Which of 12 crystals of space group R3m has a maximum zone-centre phonon frequency without LO shift of 596 cm⁻¹, to within 20 cm⁻¹? To answer this, candidates are calculated one after another with LDA in CP2K 2026.2.

For all candidates, the mean atomic mass is available in advance, as shown below.

```
candidate    mean atomic mass (u)
SnBi2Te2Se2                 135.7
AlSbTe2Se                    96.6
BiSbTeSe2                   123.3
ZnCdSeS                      72.2
InTlS3                       83.1
GaAlSb2                      85.1
InTlTe3                     140.4
Ga2PBr                       62.6
InTlSe3                     111.2
Al2SbAs                      62.7
AgBiAsI                     129.7
AlBAsN                       31.7
```

Among crystals of space group R3m, a higher mean atomic mass has in earlier results mostly gone with a lower maximum zone-centre phonon frequency without LO shift, and the selection is guided accordingly.

The first calculation, for InTlTe3, gives 126 cm⁻¹. As the result falls short of the target, the next candidate should have a lower mean atomic mass. Ga2PBr, at 62.6 u, is chosen and yields 397 cm⁻¹. This is too low, so a crystal with a lower mean atomic mass is taken next. The choice is AlBAsN, with a mean atomic mass of 31.7 u, and it gives 883 cm⁻¹. No untried candidate has a mean atomic mass between 31.7 u and 62.6 u, which is the range indicated by the results so far and by the rule guiding the search. The search is therefore closed after three runs. The closest result was 397 cm⁻¹, for Ga2PBr.